Calculations with MACE-MPA-0 in MACE are used to find the pressure at which the volume per atom of Si (diamond) is 19.97 Å³, within 0.04 Å³. Only the settings 0, 1, 2 and 4 GPa are accessible to the calculations.

The initial run is made at 0 GPa and yields 20.43 Å³.

The current value is too high. It is known that pressure lowers the volume per atom. The search therefore moves to 2 GPa, which yields 19.98 Å³.

The result is within the tolerance, so the search is complete after two runs.